Calculations with GPAW 26.7.0, using LDA, are performed candidate by candidate in order to find which of 13 crystals that contain tin has a minimum direct gap of 2.34 eV, within 0.10 eV. All structures had been relaxed beforehand at the PBEsol level. The table below gives the mean atomic mass of each candidate, which is known in advance.

| candidate | structure | mean atomic mass (u) |
|---|---|---|
| MoSn2 | P6_222 | 111.1 |
| CsLaSn2O6 | I-42m | 60.5 |
| Na2SnAs2S6 | P-3 | 46.1 |
| Sn2Pb3Te4Se | Cm | 144.8 |
| Si5SnN8 | R-3m | 26.5 |
| Ti2SnPb3O9 | Cm | 65.3 |
| SrSn2PbO6 | Fm-3m | 62.8 |
| ZnCdSn2O6 | R3 | 51.1 |
| Ga4CdSnO8 | F-43m | 45.6 |
| BaCaHfSnO6 | F-43m | 57.1 |
| Ba2TiSnO6 | P4/mmm | 53.7 |
| Sn2SeS3 | Ima2 | 68.8 |
| SiGe2SnO8 | P3m1 | 35.0 |

The choice is guided by earlier results for crystals that contain tin, in which the minimum direct gap is mostly smaller where the mean atomic mass is higher.

1. We begin with Ga4CdSnO8, which gives 1.48 eV.
2. Being too low, the result points towards a lower mean atomic mass. The choice falls on Si5SnN8 (26.5 u), which gives 2.41 eV.

This is the crystal that was sought, and the search ends after two runs.